Target: mean nearest-neighbour distance of 2.1092 Å for Ta3Cr3W2N4 (P4mm), within 0.0006 Å. Setting to vary: pressure. Calculations with PET-OMat-S in UPET. The available settings are 0, 2, 4 and 6 GPa. Nothing in between can be run.

Started at 6 GPa. Result: 2.1019 Å. Value too low at this point. Pressure usually brings the atoms closer together, so we try 2 GPa next. The run gives 2.1093 Å. The result is within the tolerance. The search is finished after two runs. Between the runs, 2.1092 Å is reached at about 2.05 GPa by interpolation.